# NbP (WC type): finding the biaxial strain in the (0001) plane that gives a chosen mean nearest-neighbour distance

Using PBE in CP2K, I searched for the biaxial strain in the (0001) plane that brings the mean nearest-neighbour distance of NbP (WC type) to 2.563 Å, within 0.001 Å. Runs can be done at -1.5, -0.75, 0, +0.75 and +1.5 % and at no other setting.

The first run, at +0.75 %, gave 2.558 Å. The current value is too low. Stretching a crystal usually moves its atoms apart, so I chose +1.5 % as the next setting. It gave 2.563 Å. Since this lies within the tolerance, no further runs were needed. The search took two runs in total.